### Picking a crystal by its band gap from crystals that contain aluminium

Which of these 16 crystals that contain aluminium has a band gap of 4.0 eV, within 0.1 eV? We calculate the band gap for one candidate at a time, using TASK in GPAW. The crystal structures themselves come from an earlier relaxation with PBEsol, a separate method.

The mean atomic mass is already known for every candidate. Here it is:

| candidate | structure | mean atomic mass (u) |
|---|---|---|
| ScAl7N8 | P3m1 | 21.6 |
| Al2SbAs | P-4m2 | 62.7 |
| AlInS2 | Pmn2_1 | 51.5 |
| AlP | zinc blende | 29.0 |
| Al2CdSe4 | I-4 | 68.9 |
| Al2SbAs | P3m1 | 62.7 |
| GaAlN2 | P-4m2 | 31.2 |
| GaAlP2 | P-4m2 | 39.7 |
| GaAlP2 | P3m1 | 39.7 |
| AlInO3 | R3c | 38.0 |
| Al3SbP2 | I-4m2 | 44.1 |
| AlIn2N3 | P3m1 | 49.8 |
| InAlN2 | P3m1 | 42.5 |
| Al3BN4 | P6_3mc | 18.5 |
| Al2O3 | R3m | 20.4 |
| GaAlAs2 | P3m1 | 61.6 |

For crystals that contain aluminium, a higher mean atomic mass mostly goes with a smaller band gap, as earlier results show. That helps us decide which candidate to try.

For InAlN2, the first one we try, the band gap is 1.9 eV. To bring the value up, we go to a crystal with a lower mean atomic mass: Al3BN4, at 18.5 u. This gives 4.7 eV. A straight line through the last two results puts the target at a mean atomic mass of about 24.5 u. Of the crystals left, ScAl7N8 comes nearest, with 21.6 u, and it gives 4.1 eV. This crystal matches the target of 4.0 eV, so we are done after three runs.